**Searching films that contain germanium for a given work function**

Candidates: 12 films that contain germanium. Target work function: 4.85 eV, within 0.03 eV. Method: r2SCAN in the unnamed code, one candidate at a time.

Earlier calculations give the mean nearest-neighbour distance of each candidate:

| candidate | crystal structure | film | mean nearest-neighbour distance (Å) |
|---|---|---|---|
| Ni8PtSi2Ge(010) | – | 10 Å, Pt at the surface | 2.3087 |
| TiNbSiGe(010) | Cm | 9.1 Å | 2.5639 |
| CoIrSiGe(100) | P2_1 | 9.4 Å | 2.3643 |
| LaIrGe3(100) | I4mm | 6.7 Å | 2.5769 |
| CoNiGe2(010) | Pmn2_1 | 21.3 Å | 2.3237 |
| NiPtGe(100) | Pmmn | 5.6 Å | 2.3441 |
| HfCo4Ge6(100) | I-42m | 9.2 Å | 2.3312 |
| Ta2Pt6Si3Ge(100) | – | 8 Å, Ta at the surface | 2.4813 |
| AuGe2Sn2(010) | – | 12 Å, Ge at the surface | 2.7464 |
| IrGeP(100) | Pmn2_1 | 10.1 Å | 2.3412 |
| WGe(001) | P2_13 | 5.0 Å | 2.5386 |
| VGe2(11-20) | P6_222 | 8.7 Å | 2.5274 |

The choice is guided by earlier results for films that contain germanium. There, a larger mean nearest-neighbour distance usually means a smaller work function.

1. Candidate one is TiNbSiGe(010). Result: 4.22 eV.
2. The value lies below the target. A candidate with a smaller mean nearest-neighbour distance is needed. Ni8PtSi2Ge(010), at 2.3087 Å, gives 4.86 eV.

Ni8PtSi2Ge(010) meets the target with 4.86 eV. The search took two runs.